Among 13 chlorine-doped crystals, a crystal with a substitution energy of 5.696 eV, within 0.300 eV, was sought. Candidates were calculated one after another with PBEsol in GPAW 26.7.0. Earlier calculations had already given the change in volume per atom of every candidate. These values were as follows.

| candidate | crystal structure | defect | change in volume (%) |
|---|---|---|---|
| MoP | WC type | Cl-doped, cell of 36 atoms | 0.3 |
| SrLi4Se2Br2 | P4/mmm | Cl-doped, cell of 36 atoms | 0.0 |
| W2C | P-31m | Cl-doped, cell of 27 atoms | 3.7 |
| ZnCdSeS | P3m1 | Cl-doped, cell of 36 atoms | 0.7 |
| Sn2SeS3 | Imm2 | Cl-doped, cell of 24 atoms | -0.6 |
| SiGeS4 | I-4 | Cl-doped, cell of 30 atoms | 2.3 |
| CdSe | zinc blende | Cl-doped, cell of 32 atoms | 1.2 |
| PbTe | NiAs type | Cl-doped, cell of 32 atoms | -0.6 |
| WB2 | P6_3/mmc | Cl-doped, cell of 48 atoms | 2.1 |
| Ge4Te2SeS | Pm | Cl-doped, cell of 32 atoms | 0.2 |
| Na6ZnSe4 | P6_3mc | Cl-doped, cell of 44 atoms | 1.3 |
| Zn2CdTeS2 | P3m1 | Cl-doped, cell of 36 atoms | 2.3 |
| CdHgTeS | R3m | Cl-doped, cell of 28 atoms | 0.1 |

For chlorine-doped crystals, earlier results showed that the substitution energy was mostly higher where the change in volume per atom was larger. The search made use of this.

First, Cl-doped CdHgTeS was calculated, giving -0.852 eV.

A result that low called for a larger change in volume per atom. The next candidate, Cl-doped W2C, with a change in volume per atom of 3.7 %, gave 5.554 eV.

This was the crystal that had been looked for, and the search ended.